## Finding the pressure that gives TiNbMo2N4 (Cm) a set volume per atom

For TiNbMo2N4 (Cm), the pressure that gives a volume per atom of 9.855 Å³, within 0.009 Å³, is sought with PBEsol calculations in VASP 6.6.1. The search is limited to runs at 0, 1.5, 3 and 4.5 GPa.

A first calculation at 0 GPa yields 9.930 Å³. It is known that pressure lowers the volume per atom. With the current value too high, the next setting is 1.5 GPa, giving 9.884 Å³. A straight line through the last two runs reaches the target at about 2.4 GPa. The nearest available setting, 3 GPa, gives 9.838 Å³. No available setting hits 9.855 Å³. The results for the neighbours 1.5 GPa and 3 GPa bracket it without either falling within tolerance. The best is 3 GPa at 9.838 Å³. Linear interpolation estimates about 2.4 GPa.